Which biaxial strain in the (010) plane gives ZrTi9Ge6 (Amm2) a strain normal to the plane of -0.550 %, within 0.100 %, is the question here, and calculations with PBE in CP2K 2026.2 settle it. Only the settings -1.6, -0.8, +0.8 and +1.6 % enter the calculations, so the answer must come from among them.

We begin at -1.6 % and obtain 1.010 %. The value so far is too high. Since a crystal that is stretched in a plane usually gets thinner across it, the search moves to -0.8 %, which gives 0.504 %. Drawing a straight line through the two latest results puts the target near +0.87 %. At +0.8 %, the closest setting on offer, the result is -0.503 %. This is within the tolerance of the target value, so the search ends.